Which strain along [11-20] under uniaxial stress gives KYF4 (R-3m) the wanted mean nearest-neighbour distance

PET-MAD-S 1.6 calculations in UPET 0.3.1 are used to find at which strain along [11-20] under uniaxial stress the mean nearest-neighbour distance of KYF4 (R-3m) equals 2.296 Å, within 0.001 Å. The accessible settings are limited to -3.6, -2.4, -1.2 and 0 %, and no intermediate values can be run.

At 0 %, the first run gives 2.298 Å. It is known that stretching a crystal usually moves its atoms apart. With the current value too high, the search moves to -2.4 %, and the run returns 2.287 Å. Since the results at -2.4 % and 0 % bracket the target, -1.2 % is tried next and gives 2.292 Å. No setting meets the tolerance. The target of 2.296 Å lies between the results for -1.2 % and 0 %, which are neighbouring settings, but neither result is close enough. The closest is 0 %, with 2.298 Å. A straight line between the two results reaches the target at about -0.4 %.